For SnTeSe (single layer), the biaxial strain in its plane is to be found at which the film height comes to 3.37 Å, with a tolerance of 0.01 Å. The runs are done with PBEsol in VASP 6.6.1. The runs are restricted to 0, +1.2, +2.4 and +3.6 %.

A first run at +2.4 % gives 3.32 Å.

This lies below the target. To see which way to go, a second run is made at +1.2 %, which gives 3.36 Å. Since the tolerance is satisfied, the search stops at this point, after two runs.